Among 12 films that contain zinc, I looked for one with a surface energy of 0.51 J/m² (within 0.03 J/m²), calculating candidates one by one with SevenNet-l3i5 in SevenNet. Listed here is the mean nearest-neighbour distance of each candidate, as obtained in earlier calculations.

```
candidate        crystal structure    film  mean nearest-neighbour distance (Å)
ZnAl2Ga2Pt(010)                R3m   8.4 Å                               2.5347
Mg3ZnO4(110)                P4/mmm   6.3 Å                               2.1200
Zn5TeSe3S(010)                Imm2   4.0 Å                               2.3917
ZnHg2Se2S(010)                  Cm   4.2 Å                               2.4206
Ca2ZnN2(100)                I4/mmm   7.1 Å                               2.0090
ZnCdTe2(11-20)                P3m1   6.7 Å                               2.6836
ZnCoTe2(10-10)               P-3m1  10.9 Å                               2.6047
ZnGeO3(10-11)                  R-3   4.1 Å                               1.9118
HgZnTe2(11-20)                P3m1   6.8 Å                               2.6838
Li3Zn2SbO6(010)               C2/m  13.7 Å                               2.0410
MgZn2O3(110)                Cmc2_1   9.7 Å                               1.9425
BaZnSO(100)                   Cmcm   7.8 Å                               2.2460
```

Earlier results for films that contain zinc show that those with a larger mean nearest-neighbour distance mostly have a lower surface energy, and this is used to guide the choice of candidates.

1. The first candidate is ZnGeO3(10-11), with a calculated surface energy of 0.64 J/m².
2. Since the result is above the target, I chose a crystal with a larger mean nearest-neighbour distance, namely Ca2ZnN2(100) (2.0090 Å), which gave 0.90 J/m².
3. The result for Ca2ZnN2(100) moved away from the target, against the rule of thumb, so the mean nearest-neighbour distance is evidently not all that counts. Since the result is above the target, I chose a crystal with a larger mean nearest-neighbour distance, namely Zn5TeSe3S(010) (2.3917 Å), which gave 0.24 J/m².
4. A linear estimate from the last two results points to a mean nearest-neighbour distance near 2.2351 Å. The closest remaining candidate is BaZnSO(100), at 2.2460 Å, which gives 0.53 J/m².

With this result, the crystal sought has been found, after four runs.